# Matching a desired maximum zone-centre phonon frequency without LO shift among crystals of space group R3m

Which of 10 crystals of space group R3m has a maximum zone-centre phonon frequency without LO shift of 378 cm⁻¹, within 10 cm⁻¹? To find out, the maximum zone-centre phonon frequency without LO shift is calculated with PET-OMat-S in UPET, one candidate at a time.

The table below gathers the volume per atom of each candidate, taken from earlier calculations.

```
candidate   volume per atom (Å³)
Al4GaAs5                  23.596
K4MgAsP                   38.503
Al5Sb4As                  28.855
Zr3HfCN3                  12.271
TaNb3Co8                  12.641
ZrSi4C5                   11.649
Mg2Zn5Te6S                29.511
BaTiO3                    13.569
MgHgTe2                   35.662
In5Sb4N                   32.392
```

Among crystals of space group R3m, the volume per atom and the maximum zone-centre phonon frequency without LO shift tend to move in opposite directions in earlier results, so a larger volume per atom points to a lower maximum zone-centre phonon frequency without LO shift. This helps decide where to look.

The search starts with MgHgTe2, which gives 235 cm⁻¹. Since the value is below the target, the search moves to a crystal with a smaller volume per atom, namely Mg2Zn5Te6S (29.511 Å³), which gives 293 cm⁻¹. Drawing a straight line through the two latest results suggests a volume per atom of roughly 20.497 Å³. The nearest remaining candidate is Al4GaAs5, at 23.596 Å³, which yields 375 cm⁻¹. That falls inside the tolerance, so this is the crystal the search set out to find.